The question is at which isotropic strain the volume per atom of Ta (bcc) reaches 18.62 Å³, within 0.10 Å³. I answer it with PBE calculations in the unnamed code. Runs are available only at -3, -2.5, -2, -1.5, -1, -0.5, 0, +0.5, +1, +1.5, +2, +2.5 and +3 %.

A first calculation at 0 % yields 18.30 Å³.
Status: the value is too low. From physics, a stretched lattice has more volume per atom. I therefore ran +1.5 % next, which returned 19.14 Å³.
From the last two runs, a linear estimate points to about +0.57 %, so I chose +0.5 % as the nearest available setting. It gives 18.58 Å³.
This is close enough to the target of 18.62 Å³, and the search ends after three runs.